### The biaxial strain in the (100) plane required for a chosen density in Al6Ni3PtRh2 (Pmm2)

Target: a density of 7.6 g/cm³ for Al6Ni3PtRh2 (Pmm2), give or take 0.1 g/cm³. The setting to find is the biaxial strain in the (100) plane. Calculations are done with PET-MAD-S 1.6 in UPET 0.3.1. The available settings are 0, +1.5, +3 and +4.5 %. There are no runs at any other setting.

The first calculation, at +3 %, yields 7.8 g/cm³. We know that stretching a crystal usually lowers its density. With the current value too high, that points to +4.5 %, and the run there gives 7.6 g/cm³. This lies within the tolerance of the target, and the search is done.